### Band gap of crystals of space group R3m: screening for a target value

Target: band gap of 2.1 eV, within 0.1 eV, among 9 crystals of space group R3m. Method PBEsol, program unnamed, one candidate per run. Earlier calculations give the shortest interatomic distance of all candidates. They are collected in the following table.

```
candidate  shortest distance (Å)
BaTiO3                     1.882
AlZnInO4                   1.880
GeTe                       2.833
Zn3In2O6                   1.934
CrAgS2                     2.354
CsGeCl3                    2.417
Zn3InGaO6                  1.899
Be3N2                      1.646
InGaZnO4                   1.914
```

Previous results show that, for crystals of space group R3m, the shortest interatomic distances and band gaps mostly move in opposite directions: a larger shortest interatomic distance goes with a smaller band gap. The choice was made accordingly.

The search begins with CrAgS2, which gives 0.5 eV. The value falls short of the target. A smaller shortest interatomic distance is chosen, that of Be3N2 (1.646 Å), giving 2.7 eV. The target corresponds, by a straight line through the two latest results, to a shortest interatomic distance of about 1.839 Å. AlZnInO4 is closest at 1.880 Å. It gives 1.8 eV. Closest result so far: 1.8 eV, for AlZnInO4. By the guiding rule and the computed values, the wanted shortest interatomic distance should fall between 1.646 Å and 1.880 Å. No untried candidate is found there, so the search toward 2.1 eV is closed after three runs.